# InBi (P4/nmm): finding the share of Bi replaced by Sb that gives a wanted density

We looked for the share of Bi replaced by Sb at which the density of InBi (P4/nmm) comes to 7.966 g/cm³, allowing a tolerance of 0.100 g/cm³. Each run used OFR2 in VASP. Bear in mind that we can only look at 0, 25, 50, 75 and 100 %, since those are the settings for which runs can be done here.

At 75 %, the starting point, the result is 7.483 g/cm³. The result lies below the target. To learn which way to move, a second run was made at 25 %, and it gives 8.507 g/cm³. A straight line through the last two runs reaches the target at about 51 %. The nearest available setting is 50 %, which gives 8.010 g/cm³. That meets the target within the tolerance, which ends the search after three runs.